### Searching films that contain tellurium for a chosen minimum direct gap

Which of 11 films that contain tellurium has a minimum direct gap of 2.2 eV, to within 0.1 eV? We calculate the minimum direct gap for one candidate at a time, using r2SCAN in VASP. From earlier calculations we already know the mean nearest-neighbour distance of each candidate:

| candidate | crystal structure | film | mean nearest-neighbour distance (Å) |
|---|---|---|---|
| ZnHg4Te5(11-20) | R3m | 4.5 Å | 2.710 |
| Zn2TeS(11-20) | R3m | 4.0 Å | 2.337 |
| CdTe(10-10) | wurtzite | 7.9 Å | 2.769 |
| Cd4Te2SeS(11-20) | R3m | 4.4 Å | 2.613 |
| Ge6TeSe5(010) | Cm | 17.8 Å | 2.547 |
| Zn5Te4Se(11-20) | R3m | 8.5 Å | 2.542 |
| ZnCd4Te5(11-20) | R3m | 6.8 Å | 2.738 |
| SnTe(001) | rock salt | 9.4 Å | 3.071 |
| BaTeO3(001) | P2_1/m | 6.8 Å | 2.046 |
| InCuTe2(110) | I-42d | 4.5 Å | 2.585 |
| ZnHg2Te3(010) | Imm2 | 13.8 Å | 2.702 |

Among films that contain tellurium, a larger mean nearest-neighbour distance has mostly gone with a smaller minimum direct gap in earlier results, and this helps us decide what to try next.

1. The first candidate is BaTeO3(001). Its minimum direct gap comes out as 4.2 eV.
2. That is too high, so we pick a crystal with a larger mean nearest-neighbour distance: Zn5Te4Se(11-20), whose mean nearest-neighbour distance is 2.542 Å. It gives 2.2 eV.

This is within the tolerance, so this crystal is the one we were looking for.